### Tuning the strain normal to the plane of W2Mo3N5 (P-6m2) through the biaxial strain in the (0001) plane

Which biaxial strain in the (0001) plane brings the strain normal to the plane of W2Mo3N5 (P-6m2) to -0.605 %, within 0.100 %? PBEsol calculations in VASP 6.6.1 give the answer. The only available settings are -1.6, -0.8, +0.8 and +1.6 %.

A first run at +1.6 % yields -1.037 %.

The current result is too low. This points to -0.8 %, because a crystal that is stretched in a plane usually gets thinner across it, and the run at -0.8 % gives 0.551 %.

A straight line through the two latest runs hits the target at about +0.95 %. At +0.8 %, the nearest available setting, the result is -0.538 %.

The result is within tolerance, which ends the search after three runs.